The target is an ionisation energy of 9.7 eV, within 0.2 eV, and the candidates are 8 films that contain oxygen. Calculations with HISS+SOC in the unnamed plane-wave code are run for one of them at a time. Before these calculations, the structures had been relaxed with a different method, HSE06.

The following table lists the band gap for each candidate, taken from earlier calculations.

<table>
<tr><th>candidate</th><th>crystal structure</th><th>film</th><th>band gap (eV)</th></tr>
<tr><td>Ca2PtO4(100)</td><td>Pbam</td><td>8.6 Å</td><td>2.033</td></tr>
<tr><td>CaSnO3(10-11)</td><td>R-3</td><td>13.6 Å</td><td>4.621</td></tr>
<tr><td>CdSnO3(11-20)</td><td>R3c</td><td>11.1 Å</td><td>3.120</td></tr>
<tr><td>TaGaO4(010)</td><td>P2/c</td><td>11.2 Å</td><td>5.716</td></tr>
<tr><td>InBiO3(11-20)</td><td>R3c</td><td>8.8 Å</td><td>4.019</td></tr>
<tr><td>Ba4P2O(110)</td><td>Cmce</td><td>6.5 Å</td><td>1.391</td></tr>
<tr><td>Ba3Lu2O6(101)</td><td>I4/mmm</td><td>4.2 Å</td><td>4.140</td></tr>
<tr><td>HfO2(010)</td><td>Pnma</td><td>6.6 Å</td><td>7.404</td></tr>
</table>

For films that contain oxygen, earlier results suggest that where the band gap is larger, the ionisation energy is mostly higher as well. That points us toward the next candidate. First we calculate CdSnO3(11-20) and obtain 8.1 eV. We are below the target, so we move to a larger band gap and take CaSnO3(10-11) (4.621 eV). The result is 6.7 eV. The result for CaSnO3(10-11) went against the rule of thumb, away from the target. This shows the band gap is not the whole story, and the search continues. We are below the target, so we move to a larger band gap and take HfO2(010) (7.404 eV). The result is 9.7 eV. This is the crystal we were looking for, and the search ends here.